Setting strain along [001] under uniaxial stress to reach a given density in InPt2P (Pmn2_1)

Search over strain along [001] under uniaxial stress for InPt2P (Pmn2_1). Goal: density = 13.273 g/cm³ within 0.004 g/cm³. Runs: PBEsol, VASP. Runs are available only at -2, -1, 0, +1 and +2 %.

First run at +2 % gives 13.185 g/cm³. Because stretching a crystal usually lowers its density, a value that is too low calls for a step toward +1 %. Run at +1 %: 13.208 g/cm³.

A line through the last two results gives about −1.8 %. Nearest setting is −2 %, result 13.273 g/cm³. The result is close enough to 13.273 g/cm³. Search ends.